**Finding the pressure that gives VZn3 (Cu3Au type) a chosen Fermi velocity**

Using LDA in GPAW 26.7.0, we look for the pressure that brings the Fermi velocity of VZn3 (Cu3Au type) to 4.01 ×10⁵ m/s, within 0.01 ×10⁵ m/s. You may choose only among 0, 2, 4 and 8 GPa, since no other settings can be run.

As a starting point, we take 0 GPa. The result is 3.84 ×10⁵ m/s. The first run was made at an extreme setting, and the result was below the target. This leaves settings on one side only. We therefore try 2 GPa next and obtain 3.89 ×10⁵ m/s. From the last two runs, a linear estimate gives about 6.8 GPa. The run at 8 GPa, the nearest setting available, yields 4.02 ×10⁵ m/s. Since this is close enough to 4.01 ×10⁵ m/s, the search is complete.